## Screening crystals that contain scandium for a given effective hole mass

The aim is to find which of 13 crystals that contain scandium has an effective hole mass of 0.51 mₑ, within 0.07 mₑ. The effective hole mass is calculated for one candidate at a time, with PBE in VASP.

Earlier calculations give the band gap of every candidate. These values are collected in the table below.

| candidate | structure | band gap (eV) |
|---|---|---|
| Sc4InN5 | I4/m | 0.975 |
| Sc2ZnO4 | spinel | 2.961 |
| Sc2GeSnO6 | R3 | 2.133 |
| ScAlCl6 | R-3 | 3.004 |
| Sc2GaInN4 | I-4m2 | 1.551 |
| LaScO3 | P2/m | 2.811 |
| Sc2AlInN4 | I-4m2 | 1.469 |
| ScAlB2N4 | P3m1 | 1.949 |
| YSc2AlN4 | Cmme | 0.399 |
| Sc3AlN4 | Pm | 1.047 |
| Sc8AlInN10 | P-1 | 0.506 |
| Sc2HfSiO7 | Cm | 4.441 |
| LuScTa2O8 | Imm2 | 3.179 |

Among crystals that contain scandium, a larger band gap mostly goes with a larger effective hole mass, as earlier results show. The search uses this to choose the next candidate. The first candidate is ScAlCl6. Its effective hole mass comes out as 0.88 mₑ. Since the result lies above the target, a crystal with a smaller band gap is taken next: Sc2GeSnO6, at 2.133 eV, which gives 2.24 mₑ. Contrary to expectation, Sc2GeSnO6 lies further from the target. This shows that the band gap alone does not decide the outcome. Since the result is too high, YSc2AlN4 is chosen next for its smaller band gap of 0.399 eV. It yields 0.36 mₑ. A straight line through the last two results puts the target at a band gap of about 0.537 eV. Of the crystals left, Sc8AlInN10 comes nearest (0.506 eV) and gives 0.47 mₑ. This crystal is therefore the one that was sought.